# Screening crystals of space group I4/mmm for a given band gap

The question is which of 12 crystals of space group I4/mmm has a band gap of 1.678 eV, within 0.100 eV. The band gap was calculated for one candidate at a time, with HSE03 in the unnamed plane-wave code. The geometries used here come from an earlier relaxation with PBEsol.

The mean atomic mass of each candidate is already known and is listed below.

| candidate | mean atomic mass (u) |
|---|---|
| NbO2 | 41.63 |
| Ba8Bi4H2O | 130.17 |
| Zr4Sb4C | 95.99 |
| Li5BrCl4 | 25.64 |
| Ba8Sb4H2O | 106.91 |
| Ba2SrTi4PbO12 | 47.65 |
| Zr4Bi4C | 134.76 |
| Ba8As4H2O | 94.42 |
| Ba8P4H2O | 82.70 |
| Ba3In2O5F2 | 63.30 |
| Al3InN4 | 31.47 |
| Mg3In2O5F2 | 35.05 |

Earlier results for crystals of space group I4/mmm show that those with a higher mean atomic mass mostly have a smaller band gap, and this is used to guide the choice of candidates. The first candidate is Zr4Bi4C, with a calculated band gap of 0.000 eV. Since the result is below the target, I chose a crystal with a lower mean atomic mass, namely Ba8Sb4H2O (106.91 u), which gave 0.957 eV. A linear estimate from the last two points places the target near a mean atomic mass of 85.93 u. The closest remaining candidate is Ba8P4H2O, at 82.70 u, which yielded 1.072 eV. The value is too low. Moving to a lower mean atomic mass, the next candidate was Ba3In2O5F2, with 63.30 u, and it gave 3.120 eV. After four runs, the search has not found a suitable crystal. The results and the guiding rule place the wanted mean atomic mass between 63.30 u and 82.70 u, yet no candidate left to try lies in that interval. The nearest value came from Ba8P4H2O, with 1.072 eV.